### Which strain along [010] under uniaxial stress yields the wanted mean nearest-neighbour distance for HfTiO4 (Pmmm)

At what strain along [010] under uniaxial stress does HfTiO4 (Pmmm) have a mean nearest-neighbour distance of 2.019 Å, within 0.001 Å? PET-OMat-S runs in UPET are used to find out. Runs are possible only at -1.5, -0.75, 0, +0.75 and +1.5 %.

Run one: 0 %, giving 2.016 Å.

The value so far is too low. Since stretching a crystal usually moves its atoms apart, the next setting is +0.75 %. It gives 2.019 Å.

Close enough to 2.019 Å. The search stops after two runs.